## Finding the share of Bi replaced by Sb at which Bi6Te3Se4S2 (P-1) has a desired formation energy

To establish the share of Bi replaced by Sb at which the formation energy of Bi6Te3Se4S2 (P-1) equaled -0.3479 eV/atom to within 0.0080 eV/atom, a series of r2SCAN+D3(BJ) calculations was run in VASP. Only the settings 0, 33.3, 50, 83.3 and 100 % were available for the calculations.

The search began at 83.3 %, which gave -0.2197 eV/atom.

With the value above the target and only one run available, the direction was unknown. A second run at 50 % gave -0.2720 eV/atom.

A linear estimate based on the last two runs gave about 2 %, and the next calculation was made at the nearest setting, 0 %. It gave -0.3452 eV/atom.

The result was accordingly accepted as matching the target of -0.3479 eV/atom, and the search was stopped.